### Finding the pressure at which SiC (R3m) reaches a target mean nearest-neighbour distance

The mean nearest-neighbour distance of SiC (R3m) should come to 1.872 Å, within 0.001 Å. Calculations in SIESTA with LDA show at which pressure this happens. Runs are possible only at 0, 1.5, 3 and 6 GPa.

At 0 GPa, the first result is 1.881 Å. Because pressure usually brings the atoms closer together, a value that is too high calls for a step toward 1.5 GPa. That run yields 1.877 Å. A linear estimate places the target at about 3.4 GPa. Since 3 GPa is the nearest available setting, the next run uses it and gives 1.873 Å. The result is close enough to the target of 1.872 Å. The search stops here.